# The biaxial strain in the (0001) plane needed for a given mean nearest-neighbour distance of WN (WC type)

The question here is at which biaxial strain in the (0001) plane the mean nearest-neighbour distance of WN (WC type) reaches 2.196 Å, within 0.001 Å. Calculations with PBEsol in Quantum ESPRESSO answer it. Keep in mind that we can only run the calculations at -1, 0, +1 and +2 %, so the answer has to be one of those settings.

A first run at 0 % gives 2.184 Å.

The current result is too low, and stretching a crystal usually moves its atoms apart. Putting those two together, the next setting to try was +2 %. It gave 2.195 Å. That is close enough to 2.196 Å, so no further runs were needed.